Finding the share of Mn replaced by Ni at which MnPdGe (P-62m) reaches a target density

The question is which share of Mn replaced by Ni gives MnPdGe (P-62m) a density of 9.1 g/cm³, with a tolerance of 0.1 g/cm³. AM05 calculations in VASP 6.6.1 settle it. The available settings are 0, 33.3, 66.7 and 100 %. No other setting can be run.

The search begins at 33.3 %, with a result of 9.4 g/cm³. The value is too high. One run gives no direction, so the next run is at 0 %, giving 9.1 g/cm³. This is within the tolerance. The search is complete after two runs.